Among 9 antimony-doped crystals, a crystal with a maximum gap near the Fermi level of 1.02 eV, within 0.10 eV, is sought. The candidates are calculated individually with r2SCAN in the unnamed code.

For each candidate, the distance to the site's neighbours has already been calculated. These values are as follows.

```
candidate   crystal structure                             defect  mean distance to neighbours (Å)
Ga2In2AsP3               Cmm2         Sb-doped, cell of 32 atoms                             2.66
SiTe2                       –  Sb-doped, sheet, cell of 24 atoms                             2.89
Zr2HfTiO8                C222         Sb-doped, cell of 36 atoms                             2.06
AlSiP3                   Pnma         Sb-doped, cell of 40 atoms                             2.52
Pb7Te2S5                 C2/m         Sb-doped, cell of 28 atoms                             2.97
Si3Ge5Sn2                  C2         Sb-doped, cell of 30 atoms                             2.66
CdPb4Te5                 I4/m         Sb-doped, cell of 40 atoms                             3.10
NaTi2BiO6                  R3         Sb-doped, cell of 40 atoms                             1.96
ZnO                  wurtzite         Sb-doped, cell of 36 atoms                             2.17
```

In earlier results for antimony-doped crystals, the distance to the site's neighbours and the maximum gap near the Fermi level mostly move in opposite directions, so that a larger distance to the site's neighbours tends to accompany a smaller maximum gap near the Fermi level. This informs the choice of candidate. The search starts with Sb-doped Zr2HfTiO8, and the result is 3.01 eV. Since the value exceeds the target, the next candidate has a larger distance to the site's neighbours. This is Sb-doped SiTe2 (2.89 Å), which yields 1.06 eV. This candidate satisfies the target within the tolerance, which completes the search after two runs.